The question is at which biaxial strain in the (11-20) plane the mean nearest-neighbour distance of Li3P (P6_3/mmc) reaches 2.4662 Å, to within 0.0010 Å. Calculations with VASP 6.6.1 at the PBEsol level are used to answer it. Calculations are, however, available only at -0.5, 0, +0.5 and +1 %, so the answer must be drawn from these settings alone.

A first calculation at −0.5 % produces 2.4549 Å. It is known that stretching a crystal usually moves its atoms apart. As the result obtained so far is too low, the search moves accordingly to +0.5 %, where the value is 2.4731 Å. Taking the last two results to lie on a straight line gives an estimate of about +0.12 %, and the run is made at the nearest available setting, 0 %. It gives 2.4659 Å. With the target met to within the tolerance, nothing further is required.